The question is at which pressure the volume per atom of Ni3Pd (Cmmm) reaches 11.97 Å³, within 0.05 Å³. I approached it with MEAM calculations in LAMMPS 22 Jul 2025. No settings other than 0, 4, 8 and 16 GPa can be used for the runs.

At 0 GPa, the calculation gives 12.22 Å³. Because pressure lowers the volume per atom, and the current value is too high, the appropriate next step is 8 GPa. The run there gives 11.71 Å³.

Linearly, the target would be reached at about 3.9 GPa. The nearest setting available is 4 GPa, and it yields 11.95 Å³. This lies within the tolerance, so the search ends here.

The table that follows lists each of the runs described above, in the order in which they were carried out.

```
pressure (GPa)  volume per atom (Å³)
0                              12.22
8                              11.71
4                              11.95
```